The task is to find a crystal with a surface energy of 0.59 J/m², within 0.07 J/m², among 10 films with (11-20) faces. The surface energy of each candidate is computed separately with PBEsol in GPAW 26.7.0.

For each candidate, the mean nearest-neighbour distance from earlier calculations is:

```
candidate       crystal structure    film  mean nearest-neighbour distance (Å)
GaAs(11-20)              wurtzite  12.0 Å                                 2.44
BaZrPI(11-20)                 R3m   6.1 Å                                 2.77
ZrTiC2(11-20)                R-3m   6.4 Å                                 2.06
TiSiC2(11-20)                P3m1   9.7 Å                                 1.88
Si3C(11-20)                   R3m   8.3 Å                                 2.00
SiGe2Pb(11-20)                R3m  10.4 Å                                 2.49
Ca2TeSe(11-20)                R3m   7.1 Å                                 2.81
AlCoRh(11-20)                P3m1   5.4 Å                                 2.42
In2AsP(11-20)                 R3m   4.2 Å                                 2.52
TaSiC2(11-20)                 R3m   8.0 Å                                 1.91
```

For films with (11-20) faces, earlier results indicate that the surface energy is mostly lower where the mean nearest-neighbour distance is larger. The choice of candidates follows this trend.

For TiSiC2(11-20), the first candidate, the calculation gives 2.05 J/m².

This result is too high. A crystal with a larger mean nearest-neighbour distance is tried next. That is AlCoRh(11-20), with a mean nearest-neighbour distance of 2.42 Å. It gives 2.20 J/m².

The rule of thumb fails for AlCoRh(11-20): its result is further from the target. The mean nearest-neighbour distance does not account for everything, so the search goes on. We are above the target. The next crystal, BaZrPI(11-20), has a larger mean nearest-neighbour distance (2.77 Å) and gives 0.59 J/m².

Since this agrees with the target 0.59 J/m², the crystal sought has been found.